## A search of crystals that contain ruthenium for a given density

Task: find which of 9 crystals that contain ruthenium has a density of 4.369 g/cm³, within 0.300 g/cm³. Density is calculated one candidate at a time with LAK in VASP. Mean atomic mass is already known for each candidate:

\begin{tabular}{lrr}
\hline
candidate & structure & mean atomic mass (u) \\
\hline
CoPtRuSi6 & Imm2 & 58.18 \\
RuSi & CsCl type & 64.58 \\
NbCoIrRu & Pmmm & 111.28 \\
TaAlRu2 & P4/mmm & 102.52 \\
NiRu3 & Pmm2 & 90.48 \\
Al6Ni2Ru & P-3m1 & 42.26 \\
TaNbRu2 & I4/mmm & 119.00 \\
RuSb2 & Pnnm & 114.86 \\
SrCaRu2O6 & Fm-3m & 42.58 \\
\hline
\end{tabular}

For crystals that contain ruthenium, earlier results link a higher mean atomic mass to a higher density in most cases. This trend guides which candidate comes next.

First run: RuSi, giving 8.527 g/cm³. The value is too high. SrCaRu2O6, whose mean atomic mass is lower at 42.58 u, gives 5.676 g/cm³. To bring the value down, Al6Ni2Ru (mean atomic mass 42.26 u, so lower) is tried: 4.435 g/cm³. That meets the target within the tolerance. This crystal is the one sought, and the search ends here.